We look for the strain along [001] under uniaxial stress that gives InN (rock salt) a density of 8.242 g/cm³, to within 0.005 g/cm³, using MACE-MPA-0 in MACE. The only settings we can calculate are -1.6, -0.8, 0, +0.8 and +1.6 %.

We begin with 0 %, which yields 8.271 g/cm³. The value so far is too high. Since stretching a crystal usually lowers its density, the next run moves to +0.8 %, which gives 8.244 g/cm³. The value is close enough to 8.242 g/cm³, so the search closes after two runs.